Among 9 crystals of four elements, we seek one whose effective hole mass equals 0.630 mₑ within 0.020 mₑ. The effective hole mass is computed with LDA in CP2K 2026.2, for a single candidate per run. We took the crystal structures from an earlier relaxation with r2SCAN. The following table gives, for each candidate, the minimum direct gap as found in earlier calculations.

<table>
<tr><th>candidate</th><th>structure</th><th>minimum direct gap (eV)</th></tr>
<tr><td>LaAl2BiO6</td><td>P4_2/mcm</td><td>2.80</td></tr>
<tr><td>ScAlIn2N4</td><td>C2/m</td><td>1.70</td></tr>
<tr><td>ZrSnPb2O6</td><td>Amm2</td><td>2.08</td></tr>
<tr><td>YInAsN</td><td>P3m1</td><td>0.72</td></tr>
<tr><td>Sc2AlIn3N6</td><td>C2/m</td><td>2.34</td></tr>
<tr><td>YScInN3</td><td>I4mm</td><td>0.55</td></tr>
<tr><td>Mg2Cd3Sn3O8</td><td>C2</td><td>1.18</td></tr>
<tr><td>ZrTiPb2O6</td><td>R3m</td><td>2.68</td></tr>
<tr><td>YSc4InN6</td><td>Cm</td><td>0.47</td></tr>
</table>

Earlier results for crystals of four elements show that those with a larger minimum direct gap mostly have a larger effective hole mass. This guides the choice of the next candidate.

For YInAsN, the first candidate, the effective hole mass is 0.181 mₑ. The result is below the target. We therefore choose a candidate with a larger minimum direct gap, namely ZrSnPb2O6 (2.08 eV), and obtain 0.640 mₑ. The search is complete: this is the crystal we were after, found after two runs.